In this search, the setting that changes is the biaxial strain in the (0001) plane, and the goal is a minimum direct gap of 3.4 eV for PbSb2O6 (P-31m), within 0.1 eV. All runs use LAK in VASP. It helps to keep in mind that the calculations cover just -4.5, -3, -1.5 and 0 %, and nothing beyond these settings.

At 0 %, the starting point, the result is 3.2 eV. The first run already used a setting at one end of the available range, and its result came out too low. That leaves only settings on one side to try, so the next run uses -1.5 %. It gives 3.5 eV. The target of 3.4 eV has now been reached closely enough, and the search finishes after two runs. Between the calculated points, the exact value of 3.4 eV would fall at roughly -1.00 %.